# Finding the biaxial strain in the (0001) plane that gives Nb7Co6 (R-3m) the wanted mean nearest-neighbour distance

For Nb7Co6 (R-3m), we search for the biaxial strain in the (0001) plane that gives a mean nearest-neighbour distance of 2.5365 Å within 0.0010 Å, calculating each setting with PET-MAD-S 1.6 in UPET 0.3.1. Keep in mind that calculations are available only at -2, -1, 0, +1 and +2 %, so the answer has to be one of these settings.

The calculation at 0 % comes out at 2.5405 Å.

So far the result is too high. Recall that stretching a crystal usually moves its atoms apart. Following that, we try -1 % next and obtain 2.5363 Å.

With 2.5363 Å at -1 %, we are within the tolerance, so the search ends here.